We want to find the isotropic strain at which Ta (bcc) has a shortest interatomic distance of 2.832 Å, allowing a tolerance of 0.005 Å. The calculations use PBE in the unnamed plane-wave code. Only the settings -2.5, -1.5, 0 and +1 % were available for the runs.

At 0 %, the starting point, the result is 2.876 Å. Because stretching the lattice lengthens the bonds, a result that is too high tells us which side of the range to try next. We therefore choose -2.5 % and obtain 2.804 Å.

From a straight line through the latest two values, the target falls at roughly -1.5 %. Running the nearest setting, -1.5 %, gives 2.832 Å. The search is therefore complete after three runs.